### Lattice parameter a of TaNbVN3 (P3m1) as a function of pressure

Target: a lattice parameter a of 2.9576 Å for TaNbVN3 (P3m1), within 0.0020 Å. Setting varied: pressure. Method: SevenNet-l3i5 in SevenNet. For this question, the choice is limited to 0, 2, 4, 6 and 8 GPa, since those are the only settings at which runs are possible.

A first calculation at 0 GPa returns 2.9657 Å. At this point the result is too high. It is known that pressure usually shortens the lattice parameters. Following that, the next run uses 4 GPa, and the value there is 2.9487 Å. From a linear estimate through the last two points, the target should be reached at roughly 1.9 GPa. Running at the nearest setting, 2 GPa, gives 2.9567 Å. This falls inside the tolerance, so no further runs are needed. In total the search took three runs.